## ZrTeSe (P-6m2): locating a target volume per atom as a function of strain along [11-20] under uniaxial stress

A target volume per atom of 26.478 Å³ for ZrTeSe (P-6m2), within 0.009 Å³, is approached by varying the strain along [11-20] under uniaxial stress, with each run computed using LDA in CP2K. No settings other than -1, 0, +1 and +2 % were available for the calculations.

A value of 26.355 Å³ results from the initial calculation at 0 %.

The current value was too low. Given that stretching a crystal usually gives it more volume, a run at +1 % was carried out, and 26.409 Å³ was found.

A linear estimate from the last two runs places the target near +2.3 %, so the closest available setting, +2 %, is used next and yields 26.473 Å³.

The target of 26.478 Å³ is thus met within the tolerance, and no further runs were required.